Task: set the pressure so that the lattice parameter c of In5Ni2Ag2Bi (P3m1) is 11.727 Å, within 0.008 Å. Method: PET-OMat-S. Program: UPET 0.3.1. Runs are possible only at 0, 0.5, 1, 1.5 and 2 GPa.

Start at 0 GPa. The run gives 11.885 Å. The value so far is too high. Since pressure usually shortens the lattice parameters, the next setting is 1 GPa. It gives 11.804 Å. From the last two runs, a straight line puts the target at about 1.95 GPa. At 2 GPa, the closest setting, the run gives 11.729 Å. This lies within the tolerance. The search is complete after three runs.

The table gives every run in sequence.

```
pressure (GPa)   c (Å)
0               11.885
1               11.804
2               11.729
```